To find the strain along [100] under uniaxial stress at which TiNbAl12W2 (Pmmm) has a mean nearest-neighbour distance of 2.6971 Å (within 0.0006 Å), I ran a series of r2SCAN calculations with the unnamed code. We can run the calculation at 0, +0.5, +1 and +1.5 % and at no other setting.

A first calculation at 0 % comes out at 2.6853 Å.

At this point the result is too low. We know that stretching a crystal usually moves its atoms apart, so the search moves to +0.5 %, and that run gives 2.6892 Å.

A linear estimate from the last two results points to roughly +1.51 %. Running at +1.5 %, the nearest setting to that, gives 2.6972 Å.

That meets the target within the tolerance, so we can stop here.